The search covers 10 crystals that contain lithium and seeks a density of 5.32 g/cm³, within 0.20 g/cm³. The density of each candidate is calculated separately with PET-OMAD-S in UPET. For all candidates, the mean atomic mass is already available, as listed below.

| candidate | mean atomic mass (u) |
|---|---|
| Li2GaPb (P4/mmm) | 72.7 |
| LiBiTe2 (R-3m) | 117.8 |
| LiTaO3 (R-3) | 47.2 |
| LiCl (zinc blende) | 21.2 |
| Li2NbSbO6 (R3) | 32.5 |
| LiGaTe2 (I-42d) | 83.0 |
| LiIn2BiS2 (I-4m2) | 84.9 |
| LiLa (CsCl type) | 72.9 |
| Li5BrCl4 (Immm) | 25.6 |
| Li2AgAu (Heusler) | 79.7 |

Among crystals that contain lithium, a higher mean atomic mass mostly goes with a higher density, according to earlier results. The search makes use of this.

First, LiLa is calculated, giving a density of 4.35 g/cm³.

The result lies below the target. The search therefore moves to LiGaTe2, whose mean atomic mass is higher at 83.0 u, and obtains 4.70 g/cm³.

To raise the value, the next candidate is LiIn2BiS2, with a higher mean atomic mass of 84.9 u. Its result is 5.26 g/cm³.

This crystal matches the target 5.32 g/cm³, so the search stops here after three runs.